We sought the share of Nb replaced by V at which the lattice parameter a of NbO2 (I4_1/amd) reaches 5.361 Å, within 0.020 Å, using LDA calculations in VASP 6.6.1. The accessible settings are restricted to 0, 25, 50, 75 and 100 %.

The initial run at 25 % resulted in 5.556 Å. Since one run alone gives no direction and the value was too high, a second run followed at 0 %. It yielded 5.630 Å. From the last two runs, a linear estimate puts the target at about 91 %. The run at the nearest setting, 100 %, yielded 5.245 Å.

Drawing a straight line through the last two results gives about 70 % for the target. The closest setting available, 75 %, gave 5.322 Å. The runs at 25 % and 75 % enclose the target. The next run, at 50 %, gave 5.431 Å. The search ends without a suitable setting. The neighbouring settings 50 % and 75 % bracket the target of 5.361 Å. Both results lie outside the tolerance. The nearer result is 5.322 Å, obtained at 75 %. Linear interpolation places the target at about 66 %.

A complete record of the runs, in the order in which they were made, is given in the table below.

| share replaced (%) | a (Å) |
|---|---|
| 25 | 5.556 |
| 0 | 5.630 |
| 100 | 5.245 |
| 75 | 5.322 |
| 50 | 5.431 |